From 12 crystals of four elements, a crystal with a minimum optical phonon frequency of 33.1 cm⁻¹, within 3.0 cm⁻¹, is to be found. Candidates are calculated singly with PET-OMat-S in UPET.

Values of bulk modulus already calculated for the candidates are collected in the following table.

| candidate | bulk modulus (GPa) |
|---|---|
| Nb2WCN2 (Amm2) | 332 |
| CuAg3Au2Sn2 (Amm2) | 83 |
| CoPtRu2Si8 (R3m) | 161 |
| LaScBi2O6 (R3) | 78 |
| ZrHfAl2Au2 (P-62m) | 130 |
| Mg2Cd2TeS3 (P3m1) | 46 |
| AlInTlAs3 (Cm) | 50 |
| Hf2Ti2CrC5 (R-3m) | 231 |
| AlGaAuP3 (P3m1) | 79 |
| IrRuWMo (Pmmm) | 304 |
| Zr3Hf2NbN6 (P3m1) | 247 |
| MnFe2Ni3Pd2 (Pmm2) | 159 |

For crystals of four elements, earlier calculations indicate that the minimum optical phonon frequency is mostly higher where the bulk modulus is higher. Candidates are selected with this in mind.

First, Nb2WCN2 is calculated. Its minimum optical phonon frequency is 214.9 cm⁻¹. This is too high, so a crystal with a lower bulk modulus is taken next: Mg2Cd2TeS3, with 46 GPa. It gives 30.9 cm⁻¹. The crystal sought is thus identified after two runs.